**Finding a target surface energy among films that contain tungsten**

Among 10 films that contain tungsten, a surface energy of 1.34 J/m² (tolerance 0.06 J/m²) is sought. Each candidate is calculated in turn with PBE using Quantum ESPRESSO. Previously calculated mean nearest-neighbour distance for each candidate:

| candidate | crystal structure | film | mean nearest-neighbour distance (Å) |
|---|---|---|---|
| WMoC2(10-10) | P-3m1 | 5.1 Å | 2.110 |
| WN(11-20) | WC type | 4.3 Å | 2.113 |
| AlWN2(11-20) | P3m1 | 7.5 Å | 1.891 |
| W3Mo2(100) | C2/m | 19.5 Å | 2.676 |
| W2MoSi5Ge(010) | Cm | 9.2 Å | 2.541 |
| WMoN2(11-20) | P6_3/mmc | 5.7 Å | 2.081 |
| WMo3(110) | P4/mmm | 9.0 Å | 2.667 |
| TaWO4(010) | Cmmm | 10.7 Å | 1.985 |
| WMo(110) | CsCl type | 4.5 Å | 2.583 |
| NbW(010) | Cmme | 9.1 Å | 2.744 |

Earlier results for films that contain tungsten show that those with a larger mean nearest-neighbour distance mostly have a higher surface energy. This guides the choice.

The first candidate is NbW(010), with a calculated surface energy of 2.68 J/m². Since the value is above the target, a candidate with a smaller mean nearest-neighbour distance follows: WMoC2(10-10), at 2.110 Å. Result: 2.44 J/m². To bring the value down, AlWN2(11-20) is taken next, with a smaller mean nearest-neighbour distance of 1.891 Å. It gives 1.26 J/m². Linear estimate: mean nearest-neighbour distance about 1.906 Å. Nearest remaining candidate: TaWO4(010), at 1.985 Å. Result: 1.38 J/m². This is the crystal that was looked for, after four runs.